Status of the search among crystals that contain hafnium for a wanted density of states near the Fermi level

The question is which of 10 crystals that contain hafnium has a density of states near the Fermi level of 0.584 states/eV per atom, within 0.020 states/eV per atom. I answer it by calculating the candidates one after another with PBEsol in CP2K 2026.2.

Here are the known values of the volume per atom for the candidates, taken from earlier calculations.

| candidate | structure | volume per atom (Å³) |
|---|---|---|
| HfPbSbN | P3m1 | 23.30 |
| ZrHf2N2 | R3m | 13.82 |
| Hf2Nb | P-3m1 | 20.86 |
| HfWSe5 | I4mm | 39.76 |
| HfNb4N5 | C2/m | 10.81 |
| HfTi2Nb2N5 | R3m | 10.22 |
| HfAg3C | Pm-3m | 15.96 |
| ZrHf2TaN4 | R-3m | 11.16 |
| HfTa2NbMo4 | P4/mmm | 16.61 |
| Hf3PbB | Pm-3m | 19.43 |

Earlier results for crystals that contain hafnium show that those with a larger volume per atom mostly have a higher density of states near the Fermi level, and I used this to guide my choice.

The first candidate is ZrHf2N2, with a density of states near the Fermi level of 0.436 states/eV per atom.

Since the result is too low, I moved to Hf3PbB, whose volume per atom is larger at 19.43 Å³. The result is 0.535 states/eV per atom.

A straight line through the last two results puts the target at a volume per atom of about 22.21 Å³. Of the remaining candidates, HfPbSbN comes nearest (23.30 Å³), and it gives 0.405 states/eV per atom.

The rule of thumb failed for HfPbSbN, whose result moved away from the target. The volume per atom alone does not settle it, so the search continues. Since the result is too low, I moved to HfWSe5, whose volume per atom is larger at 39.76 Å³. The result is 0.576 states/eV per atom.

This crystal is the one that matches the target of 0.584 states/eV per atom, so the search is complete.